Using VASP and SCAN, the electron affinity is calculated for candidates from a set of 10 films that contain phosphorus, one at a time, until a value within 0.04 eV of 4.41 eV is found. Structural relaxation was performed separately, with r2SCAN.

Earlier calculations give the following values of band gap for the candidates.

```
candidate        crystal structure   film  band gap (eV)
Ba2PCl(11-20)                 R-3m  9.2 Å            1.5
Al2BAsP2(100)                 Imm2  7.3 Å            1.2
AlP(110)               zinc blende  9.7 Å            1.4
Al5AsP4(100)                  Imm2  7.8 Å            1.7
In3SbAsP(010)                   Cm  6.5 Å            0.6
B3AsP2(11-20)                 P3m1  9.8 Å            0.7
Al6SbAs3P2(010)                 Cm  6.1 Å            1.1
AlIn2AsP2(010)                  Cm  4.1 Å            2.1
B6P(0001)                     R-3m  7.9 Å            1.5
B3P2N(100)                    Imm2  6.0 Å            1.2
```

Earlier results for films that contain phosphorus show that those with a larger band gap mostly have a smaller electron affinity. This guides the choice of candidates.

The search begins with Ba2PCl(11-20), which gives 1.53 eV. Below target. Selecting a smaller band gap: In3SbAsP(010), band gap 0.6 eV, result 4.44 eV. The value lies within the tolerance around the target of 4.41 eV, so this crystal is the one sought.